# How we picked a crystal by its band gap from crystals that contain aluminium

Among 12 crystals that contain aluminium, we looked for a crystal whose band gap came to 0.75 eV, to within 0.10 eV, running optB88-vdW in VASP for one candidate at a time. Before any of this, the crystal structures had been relaxed with r2SCAN.

What we knew going in was the mean atomic mass of each candidate, shown below.

| candidate | mean atomic mass (u) |
|---|---|
| Al2Se3 (Immm) | 58 |
| InAlN2 (Pna2_1) | 42 |
| AlIn2AsP2 (Cm) | 66 |
| AlBO3 (R-3c) | 17 |
| Sc2AlGaO6 (Cm) | 28 |
| InAlN2 (I-42d) | 42 |
| V3Al (Pm-3n) | 45 |
| TiAlWC (P-3m1) | 68 |
| Sc2AlGaSe6 (Cm) | 66 |
| Li2AlInSeS3 (P1) | 41 |
| Sc2AlGaS6 (Cm) | 38 |
| AlAgPbTe4 (I-4) | 122 |

Earlier work on crystals that contain aluminium had shown that a higher mean atomic mass mostly meant a smaller band gap, so we chose accordingly.

We started with AlAgPbTe4, which gave 0.00 eV. The value was too low. Next came AlIn2AsP2, a crystal with a lower mean atomic mass (66 u), and it gave 0.80 eV. So this was the crystal we had been looking for.